Solving for the share of Ta replaced by Nb at which Ta2O5 (Cmmm) reaches a target lattice parameter b

The question is at which share of Ta replaced by Nb the lattice parameter b of Ta2O5 (Cmmm) reaches 13.168 Å. A tolerance of 0.008 Å is allowed. Calculations with SevenNet-l3i5 in SevenNet 0.13.0 answer it. We can run the calculation at 0, 25, 50, 75 and 100 %, and at no other setting.

The first run is at 100 %. It gives 13.301 Å.

An extreme setting was tried first. The value there is too high. Only one direction is left open. Setting 75 % is run next. It yields 13.257 Å.

Draw a straight line through the last two points. It meets the target near 24 %. At 25 %, the closest setting, we get 13.173 Å.

That lies within the tolerance. The search took three runs.

The runs are summarized in the following table. They appear in the order in which they were carried out.

```
share replaced (%)	b (Å)
100	13.301
75	13.257
25	13.173
```